At which strain along the line at right angles to a shortest lattice vector under uniaxial stress does the minimum direct gap of AlHO2 (single layer) come to 5.04 eV? The tolerance is 0.01 eV. To answer this, I ran r2SCAN+D4 calculations in VASP 6.6.1. The crystal structures had been relaxed with PBEsol before these calculations. Runs are possible only at the following settings: -1.2, 0, +1.2 and +2.4 %.

The search begins at 0 %. Here the result is 5.09 eV.

This is too high. One result is not enough to tell which way to change the setting. I therefore tried -1.2 %, which gives 5.04 eV. The result matches 5.04 eV within the tolerance. So the search stops after two runs.